The question is which share of Ga replaced by In brings the mean nearest-neighbour distance of GaSb (zinc blende) to 2.6123 Å, within 0.0080 Å. Calculations with LDA in GPAW answer it. The set of possible settings is limited to 0, 25, 50, 75 and 100 %.

Starting at 75 % yields 2.6945 Å. Too high. A probe at 50 % is needed to find the direction. It yields 2.6720 Å.

The direction was right, the step too short. So the search continues to 25 %. The result is 2.6471 Å. Right direction, too small a step. The next setting is 0 %. It yields 2.6172 Å. The result lies within the tolerance. No further runs are needed.

All runs appear below in the order in which they were made.

```
share replaced (%)	mean nearest-neighbour distance (Å)
75	2.6945
50	2.6720
25	2.6471
0	2.6172
```